Locating, among crystals that contain nitrogen, a crystal of given Debye temperature

Among 9 crystals that contain nitrogen, I looked for one with a Debye temperature of 590.36 K within 9.00 K, calculating the Debye temperature with PET-OMat-S in UPET 0.3.1 for one candidate at a time. From earlier calculations, I compiled the volume per atom of all candidates, as listed below.

\begin{tabular}{lrr}
\hline
candidate & structure & volume per atom (Å³) \\
\hline
Zr3HfAl4N8 & P-3m1 & 10.6 \\
ZrHf2CN2 & Imm2 & 12.1 \\
Ga2InN3 & P3m1 & 13.2 \\
ZrHf2Si3N8 & P1 & 11.9 \\
AlBPN & P3m1 & 11.6 \\
Ti4Cr2CN & P-3m1 & 12.8 \\
ZnMo3N & Pm-3m & 13.7 \\
Hf3CN2 & Cmcm & 12.0 \\
Zr3W2N5 & P-6m2 & 11.5 \\
\hline
\end{tabular}

I chose candidates using a trend seen in earlier results for crystals that contain nitrogen: those with a larger volume per atom mostly have a lower Debye temperature.

1. The search opened with Hf3CN2, which yielded 502.98 K.
2. The value falls short of the target. I therefore chose a candidate with a smaller volume per atom, namely Zr3W2N5 (11.5 Å³), and obtained 593.48 K.

With this result inside the tolerance, I identified this crystal as the one sought.